Here I look among 11 films that contain lithium for one with an ionisation energy of 3.757 eV within 0.100 eV, calculating each candidate in turn with PBE in the unnamed code. From earlier calculations, the candidates have the following band gaps.

```
candidate	crystal structure	film	band gap (eV)
LiNbO3(10-11)	R-3	4.3 Å	3.22
LiLaTiO4(100)	P4/nmm	9.4 Å	2.28
Li2PdO2(010)	Immm	3.8 Å	1.31
Li2Se(111)	antifluorite	17.4 Å	3.17
CaLiAs(10-10)	P-62m	18.6 Å	0.88
BaLi2GeS4(100)	I-42m	10.0 Å	2.27
LiCuS(11-20)	P6_3/mmc	3.9 Å	2.37
LiBr(001)	rock salt	16.5 Å	4.86
Li2TaSbO6(11-20)	R-3	10.4 Å	2.31
Li4CdP2(11-20)	R-3m	8.7 Å	1.06
LiInSe2(010)	Pna2_1	8.6 Å	1.85
```

In earlier results for films that contain lithium, the ionisation energy is mostly higher when the band gap is larger. This tells me which candidate to try.

1. I begin with LiCuS(11-20) and get an ionisation energy of 4.164 eV.
2. The result is above the target. Next I try BaLi2GeS4(100), whose band gap is smaller (2.27 eV), and obtain 6.121 eV.
3. Contrary to the rule of thumb, BaLi2GeS4(100) brings me further from the target. I note that the band gap is not all that counts and carry on. To bring the value down I need a smaller band gap, so I calculate CaLiAs(10-10) (0.88 eV) and find 2.958 eV.
4. Linear estimate: a band gap of about 1.23 eV. Among the remaining crystals Li2PdO2(010) is closest, with 1.31 eV, and I find 3.815 eV.

This crystal meets the requirement, and the search ends.